The aim was to identify, among 11 crystals that contain scandium, a crystal whose effective electron mass equals 0.23 mₑ to within 0.04 mₑ. Calculations at the revPBE level were run with SIESTA for one candidate at a time. The crystal structures had been relaxed beforehand with PBEsol.

The table below gives the minimum direct gap of each candidate, as obtained in earlier calculations.

| candidate | structure | minimum direct gap (eV) |
|---|---|---|
| ScAlO3 | I4/mcm | 2.79 |
| YSc4In3N8 | Pm | 1.21 |
| YSc2AlN4 | Cm | 1.34 |
| YScInN3 | P3m1 | 2.08 |
| YScGaN3 | P3m1 | 1.82 |
| Sc2GaIn2N5 | R3m | 1.53 |
| Sc2SiGeO7 | Cm | 4.62 |
| Sc2In2BN5 | R3m | 1.48 |
| YSc2AlN4 | I-4m2 | 0.41 |
| Lu2ScAlO6 | I4/m | 3.72 |
| ScAl4InN6 | Cm | 3.14 |

Earlier results for crystals that contain scandium show that those with a larger minimum direct gap mostly have a larger effective electron mass. This is used to guide the choice of candidates.

The first candidate was Lu2ScAlO6, for which an effective electron mass of 0.92 mₑ was obtained. A result above the target was obtained, so YScInN3 was selected, having a smaller minimum direct gap of 2.08 eV. The calculation gave 0.46 mₑ. A linear estimate from the last two results indicated a minimum direct gap of about 1.26 eV. The nearest remaining candidate, YSc4In3N8 (1.21 eV), yielded 0.40 mₑ. The value exceeds the target. Accordingly, YSc2AlN4 (I-4m2), whose minimum direct gap is smaller at 0.41 eV, was calculated next and yielded 0.23 mₑ. This crystal is therefore the one that was sought, and the search is ended.